PBE calculations in Quantum ESPRESSO 7.5 are used to find at which thickness of a film with (110) faces the surface energy of GaCo (CsCl type) equals 1.355 J/m², within 0.002 J/m². The accessible settings are limited to 4.1, 8.2, 12.2 and 16.3 Å, and no intermediate values can be run.

A first run at 4.1 Å yields 1.575 J/m².

With the first run at the end of the available range and its result too high, all remaining candidates lie on one side. 8.2 Å is tried next and gives 1.414 J/m².

Since the last step was too small, the next run goes further, to 16.3 Å, and gives 1.354 J/m².

Here the result falls within the tolerance, which concludes the search.